## A search among crystals of three elements for a crystal with a given minimum direct gap

We look for a crystal among 10 crystals of three elements whose minimum direct gap is 1.311 eV, to within 0.200 eV. Each candidate is calculated separately with r2SCAN, using VASP. Structural relaxation was done beforehand, with PBE. The table below lists the mean atomic mass of each candidate, which is already known.

| candidate | structure | mean atomic mass (u) |
|---|---|---|
| BAsO4 | I-4 | 25 |
| LuNbO4 | P2_1 | 55 |
| SrMg2N2 | P-3m1 | 33 |
| Na2WO4 | spinel | 42 |
| MgSiN2 | I-42d | 20 |
| V2Pb2O7 | Fd-3m | 57 |
| Cd2SeS | P-4m2 | 84 |
| HfMoO5 | I4mm | 51 |
| ZrSiO4 | F222 | 31 |
| InAlN2 | Pna2_1 | 42 |

Among crystals of three elements, a higher mean atomic mass mostly goes with a smaller minimum direct gap, as earlier results show. We use this to choose which candidate to calculate. Run 1: ZrSiO4, which gives 5.352 eV. Too high. The next candidate should have a higher mean atomic mass, so we take V2Pb2O7, whose mean atomic mass is 57 u. Result: 0.289 eV. From a linear estimate through the two most recent results, the target should lie at a mean atomic mass of about 52 u. The next candidate is HfMoO5, with 51 u, and it gives 1.302 eV. Hence this crystal is the one we set out to find, and the search ends.